The goal is a crystal with a bulk modulus of 56 GPa. A deviation of up to 10 GPa is accepted. There are 9 crystals with the bcc structure to choose from. We calculate them one by one with LDA in CP2K.

For each candidate, the volume per atom is known from earlier work. The table collects these results.

```
candidate  volume per atom (Å³)
Fe                         10.6
V                          12.5
Na                         34.8
Bi                         29.8
Mo                         15.1
As                         17.9
Cr                         10.8
K                          67.1
Sb                         26.0
```

Earlier results for crystals with the bcc structure show that those with a larger volume per atom mostly have a lower bulk modulus. This guides the choice of candidate. The first candidate is As. Its bulk modulus comes out at 98 GPa. Since the result is too high, Sb comes next. Its volume per atom of 26.0 Å³ is larger. The calculation gives 69 GPa. By a straight line through the last two results, the target needs a volume per atom of about 29.6 Å³. We pick Bi, whose volume per atom of 29.8 Å³ is closest. It gives 61 GPa. This crystal meets the target of 56 GPa. No more candidates need testing.